## Which of the crystals that contain nitrogen has the wanted Young's modulus

Which crystal, of 9 crystals that contain nitrogen, reaches a Young's modulus of 253 GPa, within 6 GPa? Candidates are calculated singly with MACE-MPA-0 in MACE.

From earlier calculations, the volume per atom is known for every candidate:

| candidate | volume per atom (Å³) |
|---|---|
| ZrWN (P3m1) | 13.8 |
| ZrTiCrN3 (Imm2) | 10.2 |
| AlGa2N3 (P3m1) | 11.3 |
| Sn3N4 (Fd-3m) | 13.3 |
| MgGeN2 (P3m1) | 12.5 |
| ZnAlSeN (R3m) | 15.7 |
| ZrTi5C2N2 (C2) | 12.2 |
| AlGa2InAs2N2 (Pc) | 17.7 |
| MgGa2N2 (R-3m) | 11.9 |

For crystals that contain nitrogen, earlier results link a larger volume per atom to a lower Young's modulus in most cases, which helps pick the next candidate.

1. For Sn3N4, the first candidate, the Young's modulus comes out as 203 GPa.
2. The result falls short of the target, so a crystal with a smaller volume per atom follows. AlGa2N3, with 11.3 Å³, gives 250 GPa.

That matches 253 GPa within the tolerance. The search stops after two runs.